From a set of 12 crystals that contain sodium, a crystal with an effective electron mass of 0.433 mₑ, within 0.010 mₑ, is to be found by successive r2SCAN calculations with the unnamed plane-wave code.

Values of the band gap from earlier calculations are given below for all candidates.

| candidate | structure | band gap (eV) |
|---|---|---|
| NaH | rock salt | 4.40 |
| K3NaTeSeO8 | P3m1 | 3.62 |
| NaSb | P2_1/c | 0.70 |
| NaHO | P2_1/m | 3.69 |
| Cs3Na2Br5 | I4/mmm | 4.30 |
| NaLiSe2 | P6_3/mmc | 0.76 |
| Rb3Na2Br5 | I4/mmm | 4.55 |
| Na4SeSO8 | F222 | 4.64 |
| NaLuSeS | I4_1md | 2.32 |
| K2Na2I2O | I4/mmm | 2.00 |
| NaBiO2 | R-3m | 1.30 |
| NaCa2Ta3O10 | P4/mmm | 2.75 |

Among crystals that contain sodium, a larger effective electron mass has mostly been found together with a larger band gap in earlier work. The selection is guided accordingly.

The search begins with NaSb, for which an effective electron mass of 0.301 mₑ is calculated. The value falls short of the target, so a candidate with a larger band gap is chosen. For NaLuSeS (2.32 eV), 0.370 mₑ is obtained. Linear estimation based on the last two results indicates a band gap of roughly 3.80 eV. The candidate nearest to this, NaHO at 3.69 eV, results in 0.507 mₑ. A straight line through the last two results places the target at a band gap of about 2.95 eV. Of the remaining candidates, NaCa2Ta3O10 (2.75 eV) lies closest and gives 0.433 mₑ. With this value, the target of 0.433 mₑ is reached, and this crystal was taken as the answer after four runs.